Here, 12 sheets that contain sulfur are candidates. One of them should have an electron affinity of 4.548 eV, within 0.080 eV. The candidates are calculated one by one with PBEsol, using VASP.

Earlier calculations give the following values of band gap for the candidates.

| candidate | band gap (eV) |
|---|---|
| Al4Se3S | 1.962 |
| GeSnSb4S8 | 0.416 |
| AlS | 1.831 |
| Bi2Sb2Te5S | 0.606 |
| CaAl2S4 | 1.694 |
| Zr2Hf4Se11S | 0.401 |
| NbSeSBr2 | 1.446 |
| GeSn3TeSe4S3 | 0.305 |
| Na2SnH6S6 | 2.699 |
| Sn3S2O4 | 2.768 |
| Hf4TiSnS12 | 0.438 |
| ZrHf2SnS8 | 0.867 |

Earlier results are available for sheets that contain sulfur. They show that those with a larger band gap mostly have a smaller electron affinity, and the candidates are chosen accordingly.

1. First, NbSeSBr2 is calculated. The result is 3.777 eV.
2. The result is too low. A smaller band gap is therefore sought. Bi2Sb2Te5S is chosen (0.606 eV), and it gives 4.463 eV.
3. A linear estimate points to a band gap of about 0.502 eV. Among the remaining crystals, Hf4TiSnS12 is closest (0.438 eV). For it, 5.848 eV is found.

The search ends without a match. From the results so far and the search rule, the wanted crystal should have a band gap between 0.438 eV and 0.606 eV. No untried candidate falls in this range. The closest result was obtained for Bi2Sb2Te5S, at 4.463 eV.